We look for a crystal among 13 crystals that contain hafnium whose effective hole mass is 0.6 mₑ, within 0.1 mₑ. The effective hole mass is calculated with PBEsol, using VASP 6.6.1, for one candidate after the other.

The table below collects the minimum direct gap of the candidates, taken from earlier calculations.

```
candidate              minimum direct gap (eV)
Zr2HfTiO8 (Immm)                          2.62
ZrHfTi2O8 (Imm2)                          2.53
KLaHf2O6 (I-42m)                          4.09
HfPtGe (half-Heusler)                     1.35
Hf2SiSnO8 (Cmm2)                          2.87
CeHfO4 (C2/c)                             1.95
ZrHfGeSnO8 (Pm)                           2.04
ZrHfTiSiS8 (I-4)                          0.57
ZrHfTi2O8 (I-4)                           3.31
HfZn4SnO8 (P2/m)                          1.65
KYHf2S6 (Amm2)                            1.24
Hf3Ge3N8 (P-6)                            1.58
Hf2Sb2O7 (Fd-3m)                          2.16
```

In earlier results for crystals that contain hafnium, the minimum direct gap and the effective hole mass mostly rise together, so a larger minimum direct gap points to a larger effective hole mass. This guides the choice.

We begin with KLaHf2O6. Its effective hole mass comes out as 1.2 mₑ. Since the result is above the target, we look for a smaller minimum direct gap. ZrHfTi2O8 (I-4), at 3.31 eV, gives 1.7 mₑ. The result for ZrHfTi2O8 (I-4) went the wrong way, despite the rule of thumb. The minimum direct gap alone does not settle the question, so we keep searching. Since the result is above the target, we look for a smaller minimum direct gap. Hf3Ge3N8, at 1.58 eV, gives 1.3 mₑ. Too high. The next choice is ZrHfTiSiS8, with a smaller minimum direct gap of 0.57 eV, and it yields 0.6 mₑ. Since this is close enough to 0.6 mₑ, we have found the crystal and stop here after four runs.